# Maximum zone-centre phonon frequency without LO shift across crystals that contain silicon: looking for a match to the target

The goal here is to find, among 9 crystals that contain silicon, one with a maximum zone-centre phonon frequency without LO shift of 458.1 cm⁻¹, within 20.0 cm⁻¹. Candidates were calculated one after another with SevenNet-l3i5 in SevenNet.

The table lists the mean nearest-neighbour distance of the candidates, as obtained in earlier calculations.

```
candidate            mean nearest-neighbour distance (Å)
Ni3Si (Cu3Au type)                                2.4726
Co3Pd2Si3Ge2 (Cmmm)                               2.3715
NiSi2 (fluorite)                                  2.3535
Zr4SiO10 (R-3m)                                   2.1001
LuScSi2O7 (C2)                                    1.7355
Co2Pd2Si3Ge (Pm)                                  2.3535
Ru4Si3Ge (P2_1)                                   2.4044
Cr3Si (Fm-3m)                                     2.4724
TaNbSi3C5 (P3m1)                                  1.9514
```

Earlier results for crystals that contain silicon show that those with a larger mean nearest-neighbour distance mostly have a lower maximum zone-centre phonon frequency without LO shift. This guides the choice of the next candidate.

First in line is Zr4SiO10. Its maximum zone-centre phonon frequency without LO shift is 741.3 cm⁻¹. Since the value is too high, the next candidate should have a larger mean nearest-neighbour distance. That is Co3Pd2Si3Ge2, at 2.3715 Å, and it yields 464.2 cm⁻¹. That settles it. This crystal is the one looked for, after two runs in total.